Objective: identify which of 16 crystals of three elements has a volume per atom of 11.418 Å³, within 0.900 Å³. The volume per atom is calculated with rev-vdW-DF2 in VASP 6.6.1, one candidate at a time.

Known mean atomic mass for all candidates:

| candidate | mean atomic mass (u) |
|---|---|
| InCuO (Pma2) | 64.79 |
| TaTlSe4 (P-6m2) | 116.87 |
| AsSI (Pnma) | 77.96 |
| MgTiS3 (P4mm) | 33.67 |
| HfPtS4 (P2/m) | 83.64 |
| Pt3SnS8 (C2/m) | 80.04 |
| ScHfN2 (P4/mmm) | 62.87 |
| TiMnI6 (R3) | 108.03 |
| Sc2Te2Se (R-3m) | 84.82 |
| ZnSn2O3 (P4mm) | 58.47 |
| TiSiC2 (Pmm2) | 24.99 |
| AgAu3O8 (Amm2) | 68.90 |
| Tl2SnTe3 (C2/m) | 151.71 |
| Cd2TeSe (R-3m) | 107.85 |
| Ga2SbCl (P-6m2) | 74.16 |
| Mo2Se3S (P3m1) | 76.81 |

The choice of candidate follows a trend seen in earlier results for crystals of three elements. There, a higher mean atomic mass mostly comes with a larger volume per atom.

Candidate 1: Mo2Se3S. Result: 19.796 Å³. The result is above the target, so the next candidate has a lower mean atomic mass: MgTiS3, at 33.67 u. It gives 24.464 Å³. Contrary to expectation, the result for MgTiS3 moved away from the target. This shows that the mean atomic mass does not account for everything. The search continues from here. To bring the value down, a crystal with a lower mean atomic mass is taken: TiSiC2, at 24.99 u. Its result is 11.262 Å³. TiSiC2 meets the target with 11.262 Å³, after three runs.